### Searching crystals that contain silver for a chosen mean nearest-neighbour distance

The task is to find which of 15 crystals that contain silver comes to a mean nearest-neighbour distance of 3.09 Å, allowing 0.05 Å. The candidates are calculated with MACE-MPA-0 in MACE, one at a time.

The following table gives the mean atomic mass of all candidates, which is known beforehand.

```
candidate          mean atomic mass (u)
TmYAg2 (Heusler)                 118.39
Cs6CuAgO2 (P-6m2)                100.09
MnAgPtPb (F-43m)                 141.27
In5Ag (P4/mmm)                   113.66
Ga2CuAgSe4 (I-4)                  78.34
Al4AgAu3O8 (Imm2)                 58.42
Ag3PO4 (R3c)                      52.32
Ag2ReTcO8 (I-4)                   52.25
LiTaNbAgO6 (C2)                   48.47
Nb2AgRu (P4/mmm)                  98.69
AgInTe2 (P-42_1m)                119.47
K2AgBi (Cmcm)                     98.76
CrAgWS4 (P2/m)                    67.42
KYAg8 (C2/m)                      99.10
CuAg2Sn (P2_1/m)                  99.50
```

Among crystals that contain silver, a higher mean atomic mass has mostly been found together with a larger mean nearest-neighbour distance in earlier results, so this helped decide which candidate to try next. LiTaNbAgO6 is calculated first, with a result of 2.03 Å. The value is too low. The next choice is therefore TmYAg2, which has a higher mean atomic mass of 118.39 u, and its result is 3.14 Å. The result is within the tolerance, which means this crystal is the answer, found after two runs.